Calculations with vdW-DF-cx in SIESTA 5.4.2 are used to find, among 10 crystals that contain indium, a crystal with a band gap of 1.217 eV, within 0.050 eV. The candidates are treated one at a time. The crystal structures used in these calculations had previously been relaxed with r2SCAN.

The mean atomic mass of each candidate is already known and is listed in the following table.

```
candidate             mean atomic mass (u)
In3Ag2Au3Pd4 (P-3m1)                131.40
Sc2AlInO6 (P-6m2)                    32.77
GaIn3S4 (I-42m)                      67.80
ScAl2In2N5 (I-4m2)                   39.86
AlGaInAs3 (I4mm)                     72.72
In3Cu5O4 (P2)                        60.52
In3SbAs2 (P3m1)                     102.68
InAu2BiO4 (P-3m1)                    97.72
Ga2In2AsP3 (Cm)                      67.12
In3Cu5O4 (C2)                        60.52
```

As earlier results for crystals that contain indium show, those with a higher mean atomic mass mostly have a smaller band gap, and this relationship informs the order in which candidates are examined.

1. The search begins with In3Ag2Au3Pd4, for which the calculation gives 0.000 eV.
2. The result is below the target, which points to a crystal with a lower mean atomic mass. For InAu2BiO4, with a mean atomic mass of 97.72 u, the value obtained is 0.215 eV.
3. To raise the result, a candidate with a lower mean atomic mass is selected, namely In3Cu5O4 (P2) (60.52 u). It yields 0.000 eV.
4. This departs from the rule of thumb: the result for In3Cu5O4 (P2) lies further from the target, so factors other than the mean atomic mass must also play a part. Since the result falls short of the target, the next candidate is chosen with a lower mean atomic mass. This is Sc2AlInO6, with a mean atomic mass of 32.77 u, and its calculation yields 2.430 eV.
5. A linear estimate from the last two results puts the target near a mean atomic mass of 46.62 u. The closest remaining candidate is ScAl2In2N5 (39.86 u), which yields 1.221 eV.

With this result, the crystal sought has been found, the target of 1.217 eV having been met after five runs.